At which biaxial strain in the (001) plane does the volume per atom of LaH2 (fluorite) reach 15.577 Å³, within 0.020 Å³? We answer this with r2SCAN calculations in the unnamed code. Only the settings 0, +1, +2 and +3 % are available for runs.

The search begins at 0 %, which gives 15.164 Å³. Because stretching a crystal usually gives it more volume, a value that is too low points to +1 %. That run gives 15.303 Å³. Draw a straight line through the last two results: it hits the target near +3.0 %. The nearest setting we can use is +3 %, and it gives 15.589 Å³. The result is within the tolerance, so no more runs are needed. The search took three runs.